Here we have 14 crystals of space group P-4m2. We want one whose formation energy is -0.8832 eV/atom, give or take 0.0900 eV/atom. The runs use PBE in CP2K, one candidate at a time.

Earlier calculations give the volume per atom of each candidate. The table below lists them.

| candidate | volume per atom (Å³) |
|---|---|
| MgZnO2 | 12.5 |
| SiGeSn2 | 29.2 |
| InCuH2O2 | 11.4 |
| YGaP2 | 26.1 |
| TaInO4 | 11.6 |
| ZnCuO2 | 12.2 |
| GePb3 | 38.6 |
| Al2SbAs | 26.9 |
| LuTaSe4 | 24.2 |
| In2SbP | 31.5 |
| RbScCdN2 | 21.9 |
| Ga2SbP | 25.4 |
| HfSiGe2 | 25.4 |
| Al2SbP | 25.3 |

For crystals of space group P-4m2, earlier results link volume per atom and formation energy. Where the volume per atom is larger, the formation energy is mostly higher too. This helps us pick candidates.

We begin with MgZnO2 and obtain -1.9546 eV/atom. This is too low. So we pick a crystal with a larger volume per atom: LuTaSe4, with 24.2 Å³. It gives -0.8489 eV/atom. This is the crystal we want. It took two runs to find it.